# Finding the pressure that gives TiAl (P4/mmm) the wanted maximum zone-centre phonon frequency without LO shift

We look for the pressure that brings the maximum zone-centre phonon frequency without LO shift of TiAl (P4/mmm) to 319.73 cm⁻¹, to within 2.00 cm⁻¹, calculating with PBE in CP2K. Calculations were possible only at 0, 2, 4, 6 and 8 GPa.

We start at 0 GPa, which gives 298.81 cm⁻¹. Because the starting setting was already at the edge of the range, a result that is too low leaves the search with only one direction to move in. Trying 2 GPa next gives 309.07 cm⁻¹. A linear estimate from the last two runs puts the target near 4.1 GPa, so we run at 4 GPa, the closest setting available, and get 318.94 cm⁻¹. The result is within the tolerance, so the search is complete after three runs in total.